This section searches 15 crystals of space group Pmc2_1 that contain silicon for a density of 7.5 g/cm³, within 0.3 g/cm³. Each candidate is calculated in turn with PET-OMat-S in UPET.

The following table gives the mean atomic mass of each candidate, known beforehand.

```
candidate,mean atomic mass (u)
TiCoNi2Si2,47
HfTiSi2,71
CoCuSiGe,56
NiIrSi2,77
PtIrSi2,111
ScNbSi2,49
Ti2SiC,34
CoPtSiGe,89
NiRuSi2,54
PdIrSi2,89
Ta2SiGe,116
ZrNbSi2,60
TiPdSi2,53
CoPtSi2,78
PdPtSiGe,101
```

For crystals of space group Pmc2_1 that contain silicon, earlier results link mean atomic mass and density. A higher value of one mostly comes with a higher value of the other. The choice of candidates follows this.

Candidate 1 is CoPtSiGe, with a density of 10.3 g/cm³. The target is lower than this. A lower mean atomic mass is needed. CoCuSiGe, with 56 u, yields 6.9 g/cm³. A linear estimate from the last two results gives a mean atomic mass of about 62 u. The closest remaining candidate is ZrNbSi2, with 60 u. Its result is 6.0 g/cm³. The value for ZrNbSi2 moved away from the target. This shows that the mean atomic mass is only part of the picture. The search proceeds. As the result is too low, the search moves to a higher mean atomic mass, choosing NiIrSi2 (77 u). This gives 9.6 g/cm³. By a straight line through the last two points, the target lies near a mean atomic mass of 67 u. Of the candidates left, HfTiSi2 is closest, with 71 u. It yields 7.3 g/cm³. This value is close enough to the target. No further crystal is checked.